## Volume per atom of Zn3In2S6 (P3m1) versus biaxial strain in the (0001) plane: search for a target value

We search for the biaxial strain in the (0001) plane that brings the volume per atom of Zn3In2S6 (P3m1) to 21.620 Å³, within 0.040 Å³, using PBE+D3(BJ) calculations in the unnamed plane-wave code. Runs can be made at 0, +1.2, +2.4 and +3.6 % and at no other settings.

We start at +3.6 % and obtain 22.126 Å³.

As the value is too high and stretching a crystal usually gives it more volume, the next run uses +1.2 %. The result is 21.627 Å³.

The result is within tolerance, which ends the search after two runs.